Consider 10 crystals that contain germanium. Using SevenNet-0 in SevenNet, we calculate the formation energy candidate by candidate until one reaches -1.5988 eV/atom within 0.0700 eV/atom. Earlier calculations give the volume per atom of each candidate, as listed in the table below.

```
candidate         volume per atom (Å³)
Si4Ge3C (P3m1)                   18.60
SiGe3O8 (R-3)                     8.54
NbGe2 (I4/mmm)                   16.86
CrFeCoGe (F-43m)                 11.65
Si2GeSnO8 (P-1)                   9.48
NiPd2PtGe4 (Pm)                  15.86
Ge3Sn3N8 (R3)                    13.59
SnGeSiC (R3m)                    18.75
VSiGe (I4mm)                     13.75
SiGePb2O8 (C2/m)                 11.56
```

For crystals that contain germanium, earlier results indicate that volume per atom and formation energy mostly rise together: those with a larger volume per atom tend to have a higher formation energy. We let this steer the search.

The search opens with Ge3Sn3N8, whose formation energy is 0.1502 eV/atom.

Since the result is too high, we choose SiGe3O8, whose volume per atom of 8.54 Å³ is smaller. The calculation gives -1.6372 eV/atom.

We have therefore found the crystal we were looking for, after two runs in total.